This search looks for the thickness of a hydrogen-capped film with (110) faces giving SiC (zinc blende) an ionisation energy of 5.690 eV, with a tolerance of 0.005 eV. Each run is an HSE06@PBE calculation in GPAW 26.7.0. Before these calculations, all structures were relaxed with PBE. We can run at 6.2, 7.7, 9.3 and 10.8 Å and at no other settings.

Starting at 10.8 Å, the result is 5.668 eV. As the opening run used the end-most setting and the result was too low, the search can only go one way from here. 7.7 Å gave 5.712 eV. Since the results at 7.7 Å and 10.8 Å bracket the target, we try 9.3 Å, which lies between them, and get 5.687 eV. That is near enough to 5.690 eV. Search finished after three runs.